## Search over pressure for a set band gap of GeN2 (Pa-3)

Aim: find the pressure at which GeN2 (Pa-3) has a band gap of 2.92 eV (tolerance 0.03 eV). Method: PBEsol, run in the unnamed code. Calculations are limited to the settings 0, 5, 10, 15 and 20 GPa.

At 0 GPa the result is 2.35 eV.

A value below the target at the end of the range leaves only one direction open. The run with 10 GPa comes next and gives 2.73 eV.

A straight line through the last two runs reaches the target at about 15.0 GPa. Nearest available setting is 15 GPa, which gives 2.90 eV.

That meets the target of 2.92 eV within tolerance. No further runs needed.

All runs described above are listed below in the order in which they were made.

```
pressure (GPa)  band gap (eV)
0                        2.35
10                       2.73
15                       2.90
```